Among 12 crystals of space group Cm, we look for a minimum direct gap of 1.682 eV. A deviation of up to 0.090 eV is accepted. Candidates are calculated one by one with RPBE, using GPAW. These calculations start from structures relaxed with PBEsol.

The table below gives the mean atomic mass of all candidates. These values are known beforehand.

```
candidate    mean atomic mass (u)
AlGaIn2Se6                   80.0
Mg3Pb3Se2S4                  81.7
SbAsTe2S                     96.8
ZnCdHg4S6                    97.7
ZnCd3Se4                     89.8
AlGa2InO6                    37.7
ScAlGa2O6                    30.7
Na3Cu5O4                     37.6
Ga3InO6                      42.0
ScInN2                       46.9
Cd2Hg2SeS3                  100.1
CdZnS2                       60.5
```

We use a trend from earlier results. In crystals of space group Cm, the minimum direct gap is mostly smaller when the mean atomic mass is higher. We start with SbAsTe2S. The result is 0.424 eV. This is too low. So the next crystal should have a lower mean atomic mass. We take CdZnS2, with mean atomic mass 60.5 u. It gives 1.726 eV. The result is within the tolerance of the target. We have found the crystal.